This part asks at which pressure the volume per atom of Y2Al3BN6 (Cm) comes to 11.88 Å³, with a tolerance of 0.03 Å³. To answer this, calculations were run with PBE in the unnamed code. Calculations can only be carried out at the following settings: 0, 1.5, 3, 4.5 and 6 GPa.

The first run, at 0 GPa, gives 12.44 Å³. Because pressure lowers the volume per atom, and the value at this point is too high, it makes sense to move to 3 GPa. This run gave 12.13 Å³. Drawing a straight line through the last two results puts the target at about 5.4 GPa. The closest available setting is 6 GPa, and there the value is 11.86 Å³. This result is close enough to the target of 11.88 Å³, and the search stops after three runs.